Among 13 crystals of space group Fm-3m, we look for a mean nearest-neighbour distance of 2.28 Å within 0.04 Å, running PBEsol calculations in VASP 6.6.1 for one candidate at a time. We already know the mean atomic mass of all candidates, as the following table shows.

```
candidate,mean atomic mass (u)
Sr2VAlO6,35
AlW3,145
MnW3,152
Ag2AuAsCl6,70
In6Br3N,94
Sr2HfSnO6,57
Cs2LiMoF6,48
Sr2ScReO6,50
LuYAl2O6,41
Zr3Sn,98
Hg3Sb,181
CuW2O6,59
Cs2ScTlCl6,73
```

The choice follows a trend from earlier results for crystals of space group Fm-3m: where the mean atomic mass is higher, the mean nearest-neighbour distance is mostly larger.

Our first calculation, for Cs2ScTlCl6, yields a mean nearest-neighbour distance of 2.80 Å. The last value lies above the target, so the next candidate needs a lower mean atomic mass. We choose Sr2VAlO6 (35 u), which gives 2.04 Å. A linear estimate from the last two results suggests a mean atomic mass of roughly 47 u. The closest remaining candidate is Cs2LiMoF6, with 48 u, whose calculation yielded 2.28 Å. This crystal meets the criterion, and the search closes.